Problem: find the biaxial strain in the (0001) plane at which the density of W2Mo2Se3S5 (P3m1) reaches 7.08 g/cm³ within 0.04 g/cm³. The density is calculated with PBE+D3(BJ) in VASP. Runs can be performed at -3, -1.5, 0, +1.5 and +3 %, and at no other setting.

Starting at 0 %, the result is 7.27 g/cm³.

Present result: too high. Relevant relation: stretching a crystal usually lowers its density. Next setting: +1.5 %. Result at +1.5 %: 7.09 g/cm³. The deviation from 7.08 g/cm³ is within the tolerance. The search is complete after two runs.